This report covers a search for the share of Co replaced by Cu that gives TaAlCo2 (P4/mmm) a lattice parameter c of 6.5556 Å within 0.0060 Å, based on PBEsol calculations in VASP. Calculations are restricted to the settings 0, 6.25, 12.5 and 25 %.

The initial calculation is made at 6.25 % and returns 6.5114 Å. Too low. With one point the trend is unknown, so 25 % is tried next, giving 6.5817 Å.

A straight line through the two latest points meets the target near 18.0 %, so 12.5 % is chosen. Result: 6.5522 Å. This agrees with the target within tolerance, which ends the search.